## Screening crystals of three elements by band gap

Target: a band gap of 2.05 eV, tolerance 0.04 eV, among 11 crystals of three elements. The calculations use HSE03 in VASP 6.6.1 and treat one candidate at a time. The geometries are those relaxed beforehand with PBEsol. The following list shows the mean atomic mass, known for all candidates.

```
candidate     structure  mean atomic mass (u)
Cd2SeS             P3m1                    84
CsCuSe2            Cmcm                    89
YPtSb      half-Heusler                   135
GaAgO2         P6_3/mmc                    52
ZnCd2Se3           P3m1                    88
Sr3NCl3           Pm-3m                    55
K4ZnAs2            R-3m                    53
GaIn2N3           P-3m1                    57
AlIn2N3           P-3m1                    50
AlAgSe2           I-42d                    73
TiTl2F6           P-3m1                    63
```

For crystals of three elements, earlier results link a higher mean atomic mass to a smaller band gap in most cases. The search uses this to pick candidates.

The first candidate is GaIn2N3, with a band gap of 1.33 eV.

The result falls short of the target. We move to a lower mean atomic mass and pick AlIn2N3 (50 u), which gives 2.05 eV.

The result matches the target of 2.05 eV within the tolerance. This is the crystal the search looks for.